Calculations with PET-MAD-S 1.6+D3(BJ) in UPET 0.3.1 are used to locate the thickness of a film with (100) faces at which the mean nearest-neighbour distance of ZnGeN2 (Pna2_1) equals 1.8424 Å to within 0.0030 Å. Runs are available only at 5.4, 8.2, 10.9 and 13.6 Å.

A first calculation at 8.2 Å yields 1.8257 Å. Since the result lies below the target and the direction of change is not yet known, a second run follows at 5.4 Å: 1.7927 Å. The last step went the wrong way, so the next run is on the other side, at 13.6 Å. It gives 1.8530 Å. Since the runs at 8.2 Å and 13.6 Å bracket the target, 10.9 Å is tried next and gives 1.8427 Å. The result matches the target of 1.8424 Å within the tolerance, so the search stops after four runs.